**On the biaxial strain in the (0001) plane required for a given volume per atom of La4Ti3O12 (R-3)**

The question considered here is which biaxial strain in the (0001) plane gives La4Ti3O12 (R-3) a volume per atom of 11.838 Å³, to within 0.020 Å³. It is answered with PBEsol calculations carried out in VASP. The set of settings at which calculations were possible is limited to -2.25, -1.5, -0.75 and 0 %.

A first run is made at 0 %, giving 12.060 Å³. The search has so far produced a value that is too high. As stretching a crystal usually gives it more volume, the next run is made at -0.75 %, which returns 11.955 Å³.

A straight line through the last two results reaches the target at about -1.59 %. The nearest available setting is -1.5 %, which gives 11.851 Å³. This lies within the tolerance around the target of 11.838 Å³, and the search ends after three runs.